Tuning the density of Si3Ge3N8 (R3) by biaxial strain in the (0001) plane

Question: at which biaxial strain in the (0001) plane does the density of Si3Ge3N8 (R3) reach 4.451 g/cm³, within 0.008 g/cm³? Calculations with PBE in Quantum ESPRESSO 7.5 answer it. Runs can be made only at 0, +0.75, +1.5 and +2.25 %. Settings in between cannot be run.

The first run is at 0 %. It gives 4.604 g/cm³. Because stretching a crystal usually lowers its density and the current value is too high, the next setting to try is +1.5 %. This yields 4.499 g/cm³.

The last two runs define a straight line. It hits the target near +2.19 %. The run at +2.25 %, the nearest setting, gives 4.447 g/cm³. That meets the tolerance, and the search stops after three runs.

The table lists all runs described above, in the order they were made.

| strain (%) | density (g/cm³) |
|---|---|
| 0 | 4.604 |
| 1.5 | 4.499 |
| 2.25 | 4.447 |